Looking for a target ionisation energy among films with (010) faces that contain sulfur

This search goes through 12 films with (010) faces that contain sulfur to find one with an ionisation energy of 5.0 eV, within 0.1 eV. The ionisation energy is calculated for one candidate at a time, using r2SCAN in GPAW.

From previous calculations, we already know the band gap of every candidate. They are listed below.

```json
[
  {"candidate": "Cd3Se2S(010)", "crystal structure": "Cmc2_1", "film": "3.7 Å", "band gap (eV)": 2.19},
  {"candidate": "Cu2SnS3(010)", "crystal structure": "Cc", "film": "11.6 Å", "band gap (eV)": 0.30},
  {"candidate": "Pb5Se2S3(010)", "crystal structure": "Immm", "film": "9.2 Å", "band gap (eV)": 1.14},
  {"candidate": "BaAg2SnS4(010)", "crystal structure": "I222", "film": "10.7 Å", "band gap (eV)": 1.59},
  {"candidate": "Cd4TeSeS2(010)", "crystal structure": "Cm", "film": "10.7 Å", "band gap (eV)": 1.78},
  {"candidate": "Tl3AsSe2S(010)", "crystal structure": "Cm", "film": "14.4 Å", "band gap (eV)": 1.32},
  {"candidate": "NaHS(010)", "crystal structure": "P2_1/m", "film": "9.0 Å", "band gap (eV)": 3.81},
  {"candidate": "SrSO3(010)", "crystal structure": "P2_1/m", "film": "5.3 Å", "band gap (eV)": 4.72},
  {"candidate": "InCuSeS(010)", "crystal structure": "Cc", "film": "8.0 Å", "band gap (eV)": 0.94},
  {"candidate": "Pb4Te2SeS(010)", "crystal structure": "C2/m", "film": "4.4 Å", "band gap (eV)": 1.68},
  {"candidate": "PbSO3(010)", "crystal structure": "P2_1/m", "film": "10.6 Å", "band gap (eV)": 3.43},
  {"candidate": "ZnCdSeS(010)", "crystal structure": "Pmc2_1", "film": "7.0 Å", "band gap (eV)": 2.21}
]
```

The choice is guided by a trend seen in earlier results for films with (010) faces that contain sulfur: the ones with a larger band gap mostly have a higher ionisation energy.

The first candidate is BaAg2SnS4(010), and its ionisation energy comes out as 5.6 eV. That is too high, so we pick a crystal with a smaller band gap next: Cu2SnS3(010), whose band gap is 0.30 eV. It gives 5.0 eV. The result falls inside the tolerance, so this crystal is the one we were after.